The aim was to find the share of Mo replaced by Nb that brings the shear modulus of MoS2 (P6_3/mmc) to 30.1 GPa, within 0.8 GPa. I calculated it with rVV10 in the unnamed plane-wave code. Calculations are possible at 0, 25, 50 and 100 % only, and at no other setting.

My first run was at 100 %, and the result is 20.5 GPa.

The first run was at an extreme setting and gave a value that was too low. Only settings on one side of it remain, so I continued with 25 %, which gives 32.5 GPa.

A straight line through the last two runs reaches the target at about 40 %. The nearest setting available is 50 %, which gives 28.4 GPa.

No available setting meets the target. The results for the neighbouring settings 25 % and 50 % enclose 30.1 GPa, yet both fall outside the tolerance. I list 50 % as the closest, with 28.4 GPa, and linear interpolation between the two gives about 40 %.